Selecting from crystals that contain aluminium by Young's modulus

We seek a crystal among 11 crystals that contain aluminium with a Young's modulus of 21.7 GPa, within 5.0 GPa. The Young's modulus is computed for one candidate at a time. The calculations use PET-OMAD-S in UPET 0.3.1.

Earlier calculations give the volume per atom of each candidate. The table lists these values.

| candidate | volume per atom (Å³) |
|---|---|
| YAl3N4 (Pm-3m) | 10.284 |
| Al3Cu3Ir2 (P-6m2) | 14.302 |
| LuAl2InAs4 (P4/mmm) | 20.603 |
| AlGa5As6 (Cm) | 22.760 |
| YAl (CsCl type) | 22.623 |
| Al2B6AsP7 (P3m1) | 13.543 |
| AlIn5P6 (P31m) | 24.488 |
| Al2InAs3 (I-4m2) | 24.548 |
| Al3SbAsP (P3m1) | 23.918 |
| K4AlAgSn2 (C2/m) | 34.282 |
| AlAg6Sb (Pmm2) | 17.442 |

We limit the rule to crystals that contain aluminium. For these, earlier results show that a larger volume per atom mostly means a lower Young's modulus. The next candidate is chosen accordingly.

We start with Al2B6AsP7. The result is 185.8 GPa.

The value is too high. We choose AlIn5P6, whose volume per atom is larger, at 24.488 Å³. It returns 80.8 GPa.

This is too high. So a crystal with a larger volume per atom comes next. That is Al2InAs3, with a volume per atom of 24.548 Å³. It gives 78.3 GPa.

The result lies above the target. So we move to a larger volume per atom. K4AlAgSn2, with 34.282 Å³, gives 21.1 GPa.

This crystal is the one we were looking for. The search ends.